**Finding a crystal with a given density among crystals of space group P-1**

Using r2SCAN in VASP, we look through 12 crystals of space group P-1 one by one for a density of 4.069 g/cm³, within 0.200 g/cm³.

The mean atomic mass of all candidates is already available, as shown in the following table.

| candidate | mean atomic mass (u) |
|---|---|
| Zr7P4O8 | 46.87 |
| Al2PO5 | 20.62 |
| Na5H7Se4O18 | 21.35 |
| HfTiTaRuO8 | 53.03 |
| CuWSe4 | 93.88 |
| Zr7As4O8 | 56.12 |
| Hf2N2O | 80.20 |
| La4LuSc3O12 | 52.87 |
| Ca4HfN4 | 43.87 |
| Mg4Zn2CoNiF16 | 27.07 |
| Zr7N4O8 | 43.29 |
| Rb4GeO4 | 53.17 |

Earlier results for crystals of space group P-1 show that those with a higher mean atomic mass mostly have a higher density, which guides the choice. The search begins with Al2PO5, giving 3.523 g/cm³. The result is too low. Choosing a higher mean atomic mass, we take Mg4Zn2CoNiF16, whose mean atomic mass is 27.07 u, and get 4.055 g/cm³. The result meets the target of 4.069 g/cm³, so this is the crystal we wanted.